For W3MoSe8 (Pmm2), which strain along [010] under uniaxial stress brings the density to 9.194 g/cm³, within 0.010 g/cm³? We calculate it with GFN1-xTB, using tblite 0.8.0. Any run has to use one of 0, +1.2, +2.4 and +3.6 %. Settings in between are not available.

Starting from 0 %, we obtain 9.295 g/cm³.

The current value is too high, and stretching a crystal usually lowers its density. So the next run uses +2.4 %. The result is 9.095 g/cm³.

A straight line through the last two runs reaches the target at about +1.2 %. The nearest available setting is +1.2 %, and it gives 9.195 g/cm³.

That is inside the tolerance. No further runs are needed.

Laid out in one table, in the order they were done, the runs look like this:

```
strain (%)  density (g/cm³)
0                     9.295
2.4                   9.095
1.2                   9.195
```